The task is to find the biaxial strain in the (100) plane at which the minimum direct gap of InCu7O4 (P2/m) reaches 0.902 eV, to within 0.006 eV. Calculations with PBE+U in GPAW with local orbitals are used to answer it. All structures were first relaxed at the PBE level. The settings that can be calculated are -1.5, 0, +1.5 and +3 %. Values in between cannot be run.

The initial run was made at 0 % and gave 0.978 eV.

Too high, and the direction is not yet known, so a second point was taken at +1.5 %, giving 0.938 eV.

A straight line through the last two runs suggests +2.8 %. The nearest setting that can be used is +3 %, giving 0.902 eV.

That is close enough to the target, and the search stops at this point.